**Search over biaxial strain in the (001) plane for the mean nearest-neighbour distance of K2MgH4 (I4/mmm)**

Which biaxial strain in the (001) plane brings the mean nearest-neighbour distance of K2MgH4 (I4/mmm) to 2.215 Å, within 0.001 Å? SevenNet-0 calculations in SevenNet are made at several settings to find out. Runs are available only at 0, +1.2, +2.4 and +3.6 %.

At +2.4 %, the first result is 2.222 Å. Too high, but the direction is not yet known, so the next run is at 0 %. It gives 2.240 Å. By a straight line through the two latest values, the target lies at about +3.3 %. At +3.6 %, the nearest setting, the result is 2.215 Å. The target of 2.215 Å is met within the tolerance, and the search is complete.